### Pressure as a means of setting the lattice parameter a of Ti2TaNbN4 (P2/m)

The aim here is to find the pressure for which Ti2TaNbN4 (P2/m) has a lattice parameter a of 5.173 Å, within 0.004 Å, using PET-OMAD-S calculations in UPET. Runs are limited to 0, 4, 8 and 12 GPa, and no intermediate settings are available.

We begin at 0 GPa, which gives 5.247 Å. Physically, pressure usually shortens the lattice parameters. As the value so far is too high, the next run was made with 4 GPa, which yields 5.219 Å.

Drawing a straight line through the two most recent points gives about 10.6 GPa for the target. The closest setting we can use is 12 GPa, and it yields 5.174 Å. This lies within the tolerance, and the search is complete after three runs in total.